Control of the product of resistivity and mean free path of TaC (rock salt) by the biaxial strain in the (001) plane

The product of resistivity and mean free path of TaC (rock salt) should reach 7.05 ×10⁻¹⁶ Ω m², within 0.01 ×10⁻¹⁶ Ω m². The biaxial strain in the (001) plane needed for this is found from PBEsol calculations in VASP 6.6.1. Calculations are available only at the following settings: -1.6, -0.8, 0, +0.8 and +1.6 %.

The first run, at +0.8 %, gives 6.99 ×10⁻¹⁶ Ω m².

The value is too low. With only one run the direction is unknown, so a second run follows at +1.6 %, giving 7.05 ×10⁻¹⁶ Ω m².

This is within the tolerance, which ends the search after two runs.